Locating a chosen change in volume per atom among point defects in crystals that contain hafnium

Calculations with rev-vdW-DF2, carried out in VASP 6.6.1 for one candidate after another, are used to find which of 13 point defects in crystals that contain hafnium has a change in volume per atom of -1.135 % within 0.100 %.

Earlier calculations give the distance to the site's neighbours of each candidate, as listed in the following table.

```
candidate     crystal structure                                                                defect  mean distance to neighbours (Å)
ZrHfTi2Se8                 P3m1                                                               12.5% P                             2.48
HfPt2SnSe8                 P2/m                                            Ga-doped, cell of 24 atoms                             2.65
HfTeSe                    P-6m2                                            Ta-doped, cell of 24 atoms                             2.65
Hf2SeS3                    P3m1                                            Cl-doped, cell of 24 atoms                             2.66
HfSn4Se10                 P-3m1                                                                25% Bi                             2.88
Zr2HfSe6                  P-31m                                            Sn-doped, cell of 27 atoms                             2.75
HfWSe2S2                   P3m1                                            Sb-doped, cell of 24 atoms                             2.72
ZrHf3Te4Se4                P3m1                                             P-doped, cell of 36 atoms                             2.54
Hf2PtSn2Se10               P3m1                                                                10% Cl                             2.86
ZrHf4Se10                 P-3m1                                                              3.33% Sb                             2.89
Zr2HfS6                   P-3m1                                            Ti-doped, cell of 36 atoms                             2.47
ZrHfSe4                   P-3m1  Nb-doped, +1.5% biaxial strain in the (0001) plane, cell of 24 atoms                             2.65
HfReSe2S2                 P-6m2   P-doped, +2.4% biaxial strain in the (0001) plane, cell of 24 atoms                             2.53
```

In the search that follows, one guide is the trend seen earlier for point defects in crystals that contain hafnium: where the distance to the site's neighbours is larger, the change in volume per atom is mostly larger as well.

For Nb-doped ZrHfSe4, the first candidate, the calculation gives -0.428 %.

Since the value exceeds the target, the search moves to P-doped ZrHf3Te4Se4, whose distance to the site's neighbours of 2.54 Å is smaller. Its result is -0.552 %.

Being too high, the value points to a smaller distance to the site's neighbours. Accordingly, Ti-doped Zr2HfS6 (2.47 Å) is calculated next, giving -1.179 %.

This crystal is the one sought, and the search ends after three runs.